The search covers 12 crystals that contain lead and seeks an effective hole mass of 0.30 mₑ, within 0.04 mₑ. Each step is one PBE calculation in GPAW 26.7.0. All calculations use structures relaxed earlier with r2SCAN. Table: band gap for each candidate, from earlier calculations.

<table>
<tr><th>candidate</th><th>band gap (eV)</th></tr>
<tr><td>Pb6SeS5 (P-6m2)</td><td>1.3</td></tr>
<tr><td>SnPbBr2F2 (P4mm)</td><td>2.1</td></tr>
<tr><td>ZrHfTiPb3O9 (P3m1)</td><td>2.8</td></tr>
<tr><td>SnPbCl2F2 (P4mm)</td><td>2.6</td></tr>
<tr><td>ZnPb2Te2Se (P3m1)</td><td>0.5</td></tr>
<tr><td>Ta2Pb3O8 (C2)</td><td>3.1</td></tr>
<tr><td>LaTaPb2O6 (C2/m)</td><td>1.9</td></tr>
<tr><td>Sr3HfPb2O9 (Cmmm)</td><td>0.8</td></tr>
<tr><td>Hf2TiSnPb4O12 (I4mm)</td><td>2.4</td></tr>
<tr><td>PbHCl (P4/nmm)</td><td>1.7</td></tr>
<tr><td>CdPb3Se4 (C2/m)</td><td>0.7</td></tr>
<tr><td>Nb2Pb3O8 (C2)</td><td>3.0</td></tr>
</table>

Since earlier results for crystals that contain lead mostly pair a larger band gap with a larger effective hole mass, the search is guided by the band gap.

Starting with PbHCl, the calculation gives 0.41 mₑ. The value exceeds the target, so the choice moves to a smaller band gap. Pb6SeS5 (1.3 eV) gives 0.29 mₑ. This crystal meets the target 0.30 mₑ, and the search ends.